Selecting from crystals that contain aluminium by minimum direct gap

Among 10 crystals that contain aluminium, we look for one with a minimum direct gap of 1.681 eV within 0.060 eV. PBE calculations in Elk handle one candidate after the other. Before these calculations, we relax all crystal structures with PBEsol.

The following table gives the known mean atomic mass for all candidates.

```
candidate          mean atomic mass (u)
AlGa3P4 (Amm2)                       45
AlIn2P3 (I-4m2)                      58
ScAlN2 (P3m1)                        25
Al4As3P (Pmm2)                       45
Al2AsP (Pmn2_1)                      40
AlGa2P3 (I-4m2)                      43
Al2CuAgSe4 (I-4)                     68
AlAgO2 (P6_3/mmc)                    42
NaAlS2 (I4_1/amd)                    29
Al4AsP3 (P-43m)                      34
```

For crystals that contain aluminium, earlier results link a higher mean atomic mass to a smaller minimum direct gap in most cases, and the choice of the next candidate follows this trend.

1. We start with ScAlN2, whose minimum direct gap comes out as 3.334 eV.
2. Too high, so we choose AlIn2P3, whose mean atomic mass is higher at 58 u. Its result is 1.351 eV.
3. To raise the value, the next candidate is Al4As3P, with a lower mean atomic mass of 45 u. It gives 1.422 eV.
4. The result falls short of the target. We pick Al2AsP, with a lower mean atomic mass of 40 u, and obtain 1.668 eV.

That matches the target of 1.681 eV within the tolerance, and the search ends after four runs.